This search looks for the pressure that brings the lattice parameter c of TaNbN2 (Pmm2) to 5.090 Å, with a tolerance of 0.003 Å, using PBE calculations run in CP2K 2026.2. We were able to run the calculations at 0, 1.5, 3 and 6 GPa, and at no other settings.

The first run, at 3 GPa, gives 5.097 Å.

With the value too high, the choice of the next setting follows from the fact that pressure usually shortens the lattice parameters. Accordingly, 6 GPa is tried next, and it yields 5.081 Å.

The search ends without a setting inside the tolerance. The target of 5.090 Å falls between the results for 3 GPa and 6 GPa, which are adjacent among the available settings, yet both miss it. 3 GPa comes closest, with 5.097 Å. Interpolating linearly between the two gives an estimate of about 4.3 GPa.